# Controlling the density of BaTi2PbO6 (Fm-3m) with the pressure

To find the pressure at which BaTi2PbO6 (Fm-3m) has a density of 7.36 g/cm³ (within 0.03 g/cm³), I ran PBEsol calculations in VASP. Calculations can only be done at 0, 4, 8, 12 and 16 GPa.

I started at 12 GPa, which gives 7.63 g/cm³.

So far the value is too high. The next setting follows from the fact that pressure raises the density, which points to 4 GPa. Its result is 7.36 g/cm³.

The search ends at 4 GPa, where the value of 7.36 g/cm³ meets the target. It needed two runs.